Tuning the minimum direct gap of GeS (Pnma) by strain along [010] under uniaxial stress

Which strain along [010] under uniaxial stress gives GeS (Pnma) a minimum direct gap of 1.171 eV? The tolerance is 0.003 eV. Runs with rev-vdW-DF2 in Quantum ESPRESSO settle this. Each run must use one of the settings -2, -1, 0, +1 and +2 %.

The first run, at −2 %, gives 1.118 eV. The first setting tried was the outermost one available. The value it produced was too low. Only one direction is left open. The next run uses 0 % and returns 1.177 eV. The target falls between the runs at −2 % and 0 %. The next run is placed at −1 %. The result is 1.163 eV. No available setting meets the target of 1.171 eV. The two neighbouring settings −1 % and 0 % bracket it. Both results fall outside the tolerance. The nearest is 0 %, which gives 1.177 eV. Linear interpolation puts the target near −0.4 %.